At which pressure does the density of BeSnTeC (I2_12_12_1) come to 6.094 g/cm³, within 0.020 g/cm³? This question is answered here with MACE-MPA-0 calculations in MACE. Only the settings 0, 1.5, 3 and 4.5 GPa were available for the runs.

I started with a run at 0 GPa, which gives 5.782 g/cm³. It is known that pressure raises the density. As the current value was too low, this pointed towards 1.5 GPa, and that run returned 5.921 g/cm³. From a linear estimate based on the last two runs, the target should be reached at about 3.4 GPa. Running at the nearest available setting, 3 GPa, gives 6.032 g/cm³. A straight line through the last two runs reaches the target at about 3.8 GPa, so the next run was made at the nearest available setting, 4.5 GPa, which gives 6.131 g/cm³. Neither 3 GPa nor 4.5 GPa meets the tolerance, although the target of 6.094 g/cm³ lies between their results and the two settings are neighbours. The closest result is 6.131 g/cm³, from 4.5 GPa. Drawing a straight line between both results gives about 3.9 GPa for the target.